# Finding the pressure that gives ScAl3N4 (P3m1) a chosen effective hole mass

The task is to find the pressure at which ScAl3N4 (P3m1) has an effective hole mass of 1.20 mₑ, within 0.01 mₑ. Calculations with LDA, run in Quantum ESPRESSO, provide the answer. The structures themselves come from an earlier relaxation with PBEsol. The available runs cover 0, 4, 8 and 16 GPa and nothing in between.

The search opens at 0 GPa, where the result is 1.33 mₑ. An extreme setting was tried first, and the result was too high. The settings on the far side of it do not exist, so the search turns to 8 GPa. This run gives 1.26 mₑ.

Drawing a straight line through the last two points puts the target near 14.9 GPa. The closest setting we can use is 16 GPa, and it yields 1.20 mₑ. This lies close enough to the target to end the search.